Finding the share of Ga replaced by B that gives GaN (zinc blende) a prescribed mean nearest-neighbour distance

Calculations with PBEsol+D3 in GPAW are used to determine the share of Ga replaced by B at which the mean nearest-neighbour distance of GaN (zinc blende) equals 1.654 Å, within 0.020 Å. Only a limited set of settings is available for the calculations, namely 0, 25, 50, 75 and 100 %.

A starting value of 1.750 Å is obtained at 25 %.

A value above the target is obtained, and a second point is needed to see the trend. At 75 %, the result is 1.651 Å.

The required value, 1.654 Å, is reproduced within the tolerance, and the search is concluded.

If the results are interpolated, exactly 1.654 Å is expected at about 73.5 %.